The question here is which of 12 crystals that contain selenium has an effective electron mass of 0.060 mₑ, within 0.010 mₑ. The effective electron mass was calculated with PBE in Quantum ESPRESSO, for one candidate at a time. For each candidate, the minimum direct gap is already known from earlier calculations, as listed below.

| candidate | structure | minimum direct gap (eV) |
|---|---|---|
| BeCd2SeS2 | P3m1 | 1.47 |
| K2Hg3Ge2Se8 | C2 | 1.39 |
| Li4PbSe2I2 | P4/mmm | 0.87 |
| NaScSe2 | R-3m | 1.92 |
| Cd5TeSe2S2 | I-4m2 | 0.40 |
| Zn2CdSe2S | Cm | 0.94 |
| Zn3Cd2Se2S3 | R3m | 0.67 |
| La4ZnHgSe8 | I-4 | 1.45 |
| MgCd4Se5 | R3m | 0.71 |
| Be2Cd2Te3Se | R3m | 0.81 |
| K8Te3Se | Pm-3m | 2.11 |
| LaAgTeSe | P2_1/c | 0.67 |

Among crystals that contain selenium, a larger minimum direct gap mostly goes with a larger effective electron mass, according to earlier results. This guides which candidate to try next.

The search begins with La4ZnHgSe8. Its effective electron mass is 0.376 mₑ. This is above the target, so we turned to Cd5TeSe2S2, whose minimum direct gap of 0.40 eV is smaller. Its result is 0.060 mₑ. That matches the target of 0.060 mₑ, so this is the crystal sought, found after two runs.